**Finding the pressure that gives GeSnS2 (Pmn2_1) the wanted lattice parameter a**

Calculations with rVV10 in VASP were used to determine the pressure for which GeSnS2 (Pmn2_1) reaches a lattice parameter a of 3.8079 Å, within 0.0040 Å. Calculations are available only at 0, 2, 4 and 8 GPa, so the answer is limited to these settings.

At 0 GPa, the starting point, the result is 3.8979 Å. The value so far is too high, and since pressure usually shortens the lattice parameters, the next run moved to 2 GPa, which gave 3.8752 Å. From a straight line through the two latest points, the target should lie at about 7.9 GPa. The closest setting, 8 GPa, gives 3.8081 Å. This is within the tolerance, which ends the search after three runs.